## Finding a crystal with a target heat capacity at 300 K among crystals of three elements

Among 12 crystals of three elements, we look for a heat capacity at 300 K of 19.50 J/(K·mol of atoms) within 0.30 J/(K·mol of atoms), calculating one candidate after another with PET-OMAD-S in UPET. For each candidate, the mean nearest-neighbour distance is known from earlier calculations and is shown below.

| candidate | structure | mean nearest-neighbour distance (Å) |
|---|---|---|
| LiMgAs | half-Heusler | 2.66 |
| SiGe2C | P-4m2 | 2.14 |
| LuAsO4 | I4_1/amd | 1.82 |
| Al2BSb3 | P3m1 | 2.47 |
| BaSrCl4 | P4/mmm | 3.04 |
| GeSnO4 | I4_1/a | 1.84 |
| NaLiS | half-Heusler | 2.66 |
| TiSi3C4 | P3m1 | 1.90 |
| TiRu6W | P4/mmm | 2.69 |
| K2PdBr4 | P4/mmm | 2.70 |
| NaScO2 | R-3m | 2.20 |
| AlInO3 | P6_3/mmc | 1.94 |

Earlier results for crystals of three elements show that those with a larger mean nearest-neighbour distance mostly have a higher heat capacity at 300 K. This guides the choice of candidates. The first result, for NaLiS, is 24.10 J/(K·mol of atoms). This is too high, so the next candidate has a smaller mean nearest-neighbour distance: SiGe2C, with 2.14 Å. It gives 19.91 J/(K·mol of atoms). Too high. The next choice is AlInO3, whose mean nearest-neighbour distance of 1.94 Å is smaller, and its result is 18.41 J/(K·mol of atoms). Status: no match found. The rule guiding the search, together with the results so far, puts the required mean nearest-neighbour distance between 1.94 Å and 2.14 Å. None of the candidates not yet computed lies there. Closest result: SiGe2C, with 19.91 J/(K·mol of atoms).